## Choosing the strain along [010] under uniaxial stress that gives ReMoS4 (Cm) a target density of states near the Fermi level

We search for the strain along [010] under uniaxial stress that gives ReMoS4 (Cm) a density of states near the Fermi level of 0.476 states/eV per atom within 0.005 states/eV per atom. The density of states near the Fermi level is calculated with PBE+D3(BJ) in GPAW. Only the settings -2.4, -1.2, 0, +1.2 and +2.4 % are available for calculation.

A first calculation at 0 % gives 0.445 states/eV per atom. The value is too low. The direction is not yet known, so a further run is made at −2.4 %. It yields 0.410 states/eV per atom. From a straight line through the last two results, the target lies at about +2.1 %. The next run is at +2.4 % and gives 0.509 states/eV per atom. A linear estimate gives about +0.8 %. The nearest setting that can be used is +1.2 %. It gives 0.476 states/eV per atom. The target is met within the tolerance. The search ends with this run.